Pd2Rh (C2/m): adjusting strain along [100] under uniaxial stress to reach a set density of states near the Fermi level

Task: find the strain along [100] under uniaxial stress at which the density of states near the Fermi level of Pd2Rh (C2/m) reaches 1.94 states/eV per atom, within 0.01 states/eV per atom. Calculations with PBE in VASP answer this. Runs are possible only at -2.25, -1.5, -0.75 and 0 %.

A first calculation at 0 % returns 2.05 states/eV per atom. Already at an end of the range, the first run gave a value that is too high. That leaves settings on one side only. Next is -1.5 %, which gives 1.98 states/eV per atom.

The last two results, joined by a straight line, point to about -2.36 %. At -2.25 %, the closest setting, the value is 1.94 states/eV per atom. Here the search ends, since the result is within the tolerance.